Search for a target density of states near the Fermi level among films with (10-11) faces

The aim is to find which of 13 films with (10-11) faces has a density of states near the Fermi level of 1.281 states/eV per atom, within 0.040 states/eV per atom. The density of states near the Fermi level is calculated with r2SCAN in the unnamed code, one candidate at a time.

For each candidate, the mean nearest-neighbour distance has already been calculated. These values are given in the table that follows.

```
candidate           crystal structure                     film  mean nearest-neighbour distance (Å)
Ta2N(10-11)                     P-31m                    6.7 Å                               2.0793
Zr(10-11)                           –  10 Å, Zr at the surface                               3.0876
Ni(10-11)                        R-3m                   10.5 Å                               2.4236
Ta6V7(10-11)                     R-3m                   12.8 Å                               2.5919
InAuSn(10-11)                    R-3m                    8.0 Å                               2.7505
NbB2(10-11)                    P6/mmm                    8.3 Å                               1.9526
Ta18Al19Ga2(10-11)                  –  13 Å, Ga at the surface                               2.6332
Ta6Nb(10-11)                      R-3                    8.2 Å                               2.7226
AlGa8Ni6(10-11)                   R-3                   11.1 Å                               2.3783
Ti(10-11)                      P6/mmm                   11.4 Å                               2.6589
Zr13Hf2O10(10-11)                   –  12 Å, Hf at the surface                               2.1842
Zr3Hf(10-11)                        –  10 Å, Hf at the surface                               3.0687
ZrB2(10-11)                    P6/mmm                   12.9 Å                               2.0316
```

The choice is guided by earlier results for films with (10-11) faces, in which a larger mean nearest-neighbour distance was mostly accompanied by a higher density of states near the Fermi level.

The first candidate is Zr13Hf2O10(10-11), whose density of states near the Fermi level comes out as 0.507 states/eV per atom.

Since the result is below the target, a crystal with a larger mean nearest-neighbour distance is chosen next. This is InAuSn(10-11), whose mean nearest-neighbour distance is 2.7505 Å, and its result is 0.326 states/eV per atom.

The calculation for InAuSn(10-11) does not follow the expected trend and takes the result further from the target. This indicates that more than the mean nearest-neighbour distance is involved, and the search carries on. Because the last result is too low, the search moves to a crystal with a larger mean nearest-neighbour distance, namely Zr(10-11) (3.0876 Å). The result is 1.424 states/eV per atom.

A straight line through the last two results places the target at a mean nearest-neighbour distance of about 3.0437 Å. Of the remaining candidates, Zr3Hf(10-11) comes nearest, with 3.0687 Å, and it gives 1.313 states/eV per atom.

That result is within the tolerance, so this is the crystal that was sought.